At which share of Se replaced by S does the lattice parameter a of HfSe2 (single layer) reach 3.660 Å, within 0.005 Å? I answered this with PET-MAD-S 1.6 calculations in UPET 0.3.1. Runs are possible at 0, 16.7, 66.7, 83.3 and 100 % and at no other settings.

At 16.7 % the result is 3.749 Å. Too high so far. With only one point the direction is unclear, so the second run is at 0 %, giving 3.767 Å.

By a straight line through the two latest results the target lies at about 99 %. At 100 %, the closest available, I get 3.660 Å. That is close enough to 3.660 Å, so I ended the search here.